Among 15 crystals that contain molybdenum, a crystal is sought with a minimum direct gap of 1.259 eV, within a tolerance of 0.030 eV. The minimum direct gap of each candidate is calculated in turn with PBE, using GPAW 26.7.0. These calculations start from structures that had already been relaxed with PBE+D3(BJ). The mean atomic mass of each candidate, already known, is listed in the following table.

| candidate | structure | mean atomic mass (u) |
|---|---|---|
| WMoSe4 | P-3m1 | 99.3 |
| MoS2 | P6_3/mmc | 53.4 |
| MoSe2 | P6_3/mmc | 84.6 |
| WMoTeSe3 | Pmc2_1 | 107.4 |
| W2MoSe3S3 | Cm | 88.5 |
| MoSeS | R3m | 69.0 |
| WMoSe2S2 | P-6m2 | 83.6 |
| WMoTe4 | C2/m | 131.7 |
| W3MoTe2Se6 | P3m1 | 114.7 |
| MoSeS | P-6m2 | 69.0 |
| WMo3Se4S4 | Pm | 76.3 |
| WMoS4 | C2/m | 68.0 |
| Mo4SeS7 | Pm | 57.3 |
| WMoSe4 | C2/m | 99.3 |
| WMoTeSe3 | P3m1 | 107.4 |

Previous results for crystals that contain molybdenum indicate that the minimum direct gap is mostly smaller where the mean atomic mass is higher. This relation informs the selection.

The search begins with WMoTe4, whose minimum direct gap is calculated to be 0.906 eV. Being too low, this value points to a crystal with a lower mean atomic mass. WMoSe4 (P-3m1), with 99.3 u, is calculated next and gives 1.283 eV. The result matches the target of 1.259 eV, so this crystal is the one sought.